Which strain along [010] under uniaxial stress gives Co3NiCu2 (Cm) a density of 8.803 g/cm³, within 0.007 g/cm³? Calculations with EAM in LAMMPS 22 Jul 2025 settle this. We pick the answer from -2, -1, 0, +1 and +2 %, because those are the only settings we can run.

Starting at 0 %, we obtain 8.874 g/cm³. The current value is too high. Physics tells us that stretching a crystal usually lowers its density. On that basis we pick +1 % next and get 8.839 g/cm³.

A straight line through the last two runs reaches the target at about +2.0 %. The nearest available setting is +2 %, which gives 8.806 g/cm³. This meets the target of 8.803 g/cm³ within the tolerance, which ends the search after three runs.